Among 13 crystals that contain silicon, one with a minimum direct gap of 5.731 eV, within 0.200 eV, is sought. Calculations use PBEsol in Quantum ESPRESSO, one candidate per run. The calculations used structures previously relaxed with PBE.

Mean atomic mass is already known for each candidate:

| candidate | mean atomic mass (u) |
|---|---|
| Si5PbN8 (R-3m) | 33 |
| Si3GeO8 (C2) | 24 |
| Si2Ge (I-4m2) | 43 |
| Zr3Si3N8 (P-6) | 34 |
| SiO2 (C222_1) | 20 |
| HfSiGe2O8 (P3) | 40 |
| SiO2 (P6_222) | 20 |
| SiGe3SnPbN8 (Pm) | 49 |
| Mg4HfSiO8 (C2/m) | 31 |
| Si5GeN8 (R-3m) | 23 |
| Si2PbC3 (P3m1) | 50 |
| SiGeO4 (P2_12_12) | 27 |
| TiSiC2 (P3m1) | 25 |

Earlier results for crystals that contain silicon mostly pair a higher mean atomic mass with a smaller minimum direct gap. The next candidate is chosen on that basis.

Starting with Si2PbC3, the calculated minimum direct gap is 1.098 eV.

To raise the value, Si5GeN8 (mean atomic mass 23 u, so lower) is tried: 2.269 eV.

The value is too low. SiO2 (C222_1), whose mean atomic mass is lower at 20 u, gives 5.549 eV.

With this result inside the tolerance, this crystal is the answer. The search ends.